# Finding the pressure that gives Ge2SiN4 (P2_1/m) a chosen minimum direct gap

The task is to find the pressure at which Ge2SiN4 (P2_1/m) has a minimum direct gap of 3.326 eV, within 0.030 eV, using PBEsol+D3 in GPAW 26.7.0. The crystal structures come from an earlier relaxation with PBEsol. The choice is limited to 0, 4, 8 and 12 GPa, since runs are possible only there.

At 0 GPa, the first run gives 2.931 eV. Too low at the end of the range: the first run leaves only one side to search. Running 8 GPa next gives 3.332 eV. This is within the tolerance, so the search ends after two runs. Interpolating between the runs gives about 7.88 GPa for exactly 3.326 eV.